The question for AlGa2AsN4 (P-4m2) is at which pressure its density reaches 5.29 g/cm³, within 0.02 g/cm³. We answer it with PBEsol calculations in the unnamed plane-wave code. The calculations can only be run at the following settings: 0, 3, 6, 9 and 12 GPa.

The first run, at 0 GPa, gives 5.11 g/cm³. As pressure raises the density, and the present value is too low, the search moves towards 6 GPa. With this setting we obtain 5.29 g/cm³. Since this lies within the tolerance, no further runs are needed. In total the search took two runs.